We sought the pressure at which the minimum optical phonon frequency of LaGaO3 (cubic perovskite) reaches 97.90 cm⁻¹, within 2.00 cm⁻¹, using PBEsol calculations in VASP 6.6.1. Runs can be performed at 0, 2, 4 and 6 GPa, and at no other setting.

The initial run at 0 GPa resulted in 64.18 cm⁻¹. Starting at the limit of the range, the first run gave too low a value. The remaining settings all lie on one side of it. Of these, 2 GPa comes next. Its run gives 76.68 cm⁻¹.

A straight line through the last two runs reaches the target at about 5.4 GPa. The nearest available setting is 6 GPa, which gave 96.73 cm⁻¹. This lies within the tolerance of the target value. No further runs are needed.